Question: which of 13 crystals of space group Pmm2 has a Young's modulus of 259.6 GPa, within 10.0 GPa? The Young's modulus is calculated with PBEsol in the unnamed plane-wave code, one candidate at a time.

Each candidate's volume per atom, as found in earlier calculations, is given in the table.

| candidate | volume per atom (Å³) |
|---|---|
| MgZn5S6 | 19.741 |
| ZnCuAgPt | 14.164 |
| ZrHfTi2N4 | 10.473 |
| W2SiC | 12.906 |
| HfTi2Pb3O9 | 13.171 |
| MgZn5Te6 | 28.766 |
| Cd3HgTe3S | 31.695 |
| Al4SbAsP2 | 22.988 |
| VW2MoC4 | 9.960 |
| NaLiAg2Cl4 | 19.863 |
| Ga6Sb5P | 26.987 |
| Al2GaInSb4 | 30.250 |
| MgZn5Se6 | 22.956 |

Earlier results for crystals of space group Pmm2 show that those with a larger volume per atom mostly have a lower Young's modulus. This guides the choice. The first candidate is VW2MoC4. Its Young's modulus comes out as 577.6 GPa. The value exceeds the target, so the choice moves to a larger volume per atom. Al4SbAsP2 (22.988 Å³) gives 99.4 GPa. By a straight line through the last two points, the target lies near a volume per atom of 18.624 Å³. MgZn5S6, with 19.741 Å³, comes closest and gives 80.7 GPa. Against the rule of thumb, the result for MgZn5S6 lies further from the target. Volume per atom alone does not decide the outcome, and the search goes on. Since the value is too low, the next candidate has a smaller volume per atom: ZrHfTi2N4, with 10.473 Å³. Result: 391.7 GPa. The last two results give a linear estimate of about 14.410 Å³ for the volume per atom. Among the rest, ZnCuAgPt (14.164 Å³) is nearest. It gives 104.0 GPa. A straight line through the last two results puts the target at a volume per atom of about 12.168 Å³. Of those left, W2SiC (12.906 Å³) is nearest and gives 264.4 GPa. This matches the target of 259.6 GPa, so this crystal is the one sought. The search ends after six runs.